# Finding a target entropy at 298 K among crystals of two elements

This search looks for a crystal with an entropy at 298 K of 49 J/(K·mol of atoms), within 1 J/(K·mol of atoms), among 14 crystals of two elements. Each candidate in turn gets a PBEsol calculation in VASP. Earlier calculations give the mean nearest-neighbour distance of each candidate, as listed below.

```
candidate,structure,mean nearest-neighbour distance (Å)
CdAu3,Cu3Au type,2.9161
MoP,I4_1md,2.4386
NbV3,Fm-3m,2.6378
TaAu,P4/mmm,2.8685
NbMo,Cmme,2.7102
CaPd5,P6/mmm,2.7083
Ba3Sr,Fm-3m,4.1824
BeCu,CsCl type,2.3078
PtW,Pmma,2.7338
SrCa,P4/mmm,4.0055
V3Cr,Fm-3m,2.5258
SiGe5,I-4m2,2.4294
TiMo,Cmmm,2.6383
SrSi2,P4_332,2.6623
```

The search draws on earlier results for crystals of two elements, which show that a larger mean nearest-neighbour distance mostly comes with a higher entropy at 298 K.

The search begins with PtW. Its entropy at 298 K comes out at 36 J/(K·mol of atoms). Since the value is too low, the next choice is CdAu3, with a larger mean nearest-neighbour distance of 2.9161 Å. The calculation returns 49 J/(K·mol of atoms). The search therefore ends with this crystal as the one sought.